For TiAl2 (Cmmm), the strain along [010] under uniaxial stress is sought at which the uniaxial stress equals 1.874 GPa, within 0.400 GPa. Calculations with PBE, carried out in VASP, provide the answer. Only the settings -2, -1, +1 and +2 % are accessible to calculation.

The initial run is made at -2 %. It gives -3.607 GPa.

The next run uses +1 % and gives 1.785 GPa. This setting was chosen because the value so far was too low, and more stretching needs more tensile stress. This value lies within the tolerance, so no further runs are needed.